At which biaxial strain in the (100) plane does the in-plane stress of Mg6ZnCdSe8 (Cmmm) reach -1.6 GPa, within 0.2 GPa? We answer this with LDA calculations in VASP. Only -1, -0.5, +0.5 and +1 % are available as settings for the runs.

We start at -0.5 % and get -0.8 GPa.

With the value too high, we turn to -1 %, because more stretching needs more tensile stress. This run gives -1.6 GPa. That is close enough to the target of -1.6 GPa, and the search ends.